Screening crystals of space group Cmcm that contain oxygen by band gap

To find which of 10 crystals of space group Cmcm that contain oxygen reaches a band gap of 4.754 eV within 0.200 eV, calculations with mBJ in VASP are made candidate by candidate. The structures used here had been relaxed beforehand with r2SCAN. Listed below is the mean atomic mass of every candidate, which is known in advance.

| candidate | mean atomic mass (u) |
|---|---|
| ZrAl2O5 | 28.15 |
| TaSbO5 | 54.67 |
| SrSnO3 | 50.87 |
| Sr3Sn2O7 | 51.02 |
| BaSrZr2O6 | 50.34 |
| Al2SiO5 | 20.26 |
| CaSn2O5 | 44.69 |
| ZnPtO3 | 61.69 |
| HfAl2O5 | 39.06 |
| CaSO4 | 22.69 |

Since earlier results for crystals of space group Cmcm that contain oxygen show a higher mean atomic mass mostly going with a smaller band gap, the candidates are chosen accordingly. Calculated first, ZnPtO3 gives 2.305 eV. Since the result is too low, the next candidate has a lower mean atomic mass. This is CaSn2O5, at 44.69 u, and it gives 3.364 eV. Taking a straight line through the last two results, a mean atomic mass of about 22.38 u should meet the target. This makes CaSO4, at 22.69 u, the next choice, and it gives 8.350 eV. A straight line through the last two results puts the target at a mean atomic mass of about 38.56 u. Of those left, HfAl2O5 comes nearest (39.06 u), and it gives 7.157 eV. The search ends here without a suitable crystal. Its guiding rule, applied to the results obtained so far, points to a mean atomic mass between 39.06 u and 44.69 u, yet no remaining candidate lies in this interval. Closest was CaSn2O5, with 3.364 eV.